Reaching a set density in Ca5Ga2As6 (Pbam) by varying the biaxial strain in the (100) plane

I looked for the biaxial strain in the (100) plane at which the density of Ca5Ga2As6 (Pbam) hits 4.277 g/cm³ (tolerance 0.020 g/cm³), using PET-OMAD-S in UPET 0.3.1. Runs are only available at -2.4, -1.2, 0, +1.2 and +2.4 %.

The first run, at 0 %, gives 4.341 g/cm³.

The value is too high, and since stretching a crystal usually lowers its density, the next run uses +1.2 %. It gives 4.264 g/cm³.

This is within the tolerance, and the search is done.

Interpolated, the exact value 4.277 g/cm³ falls at about +1.00 %.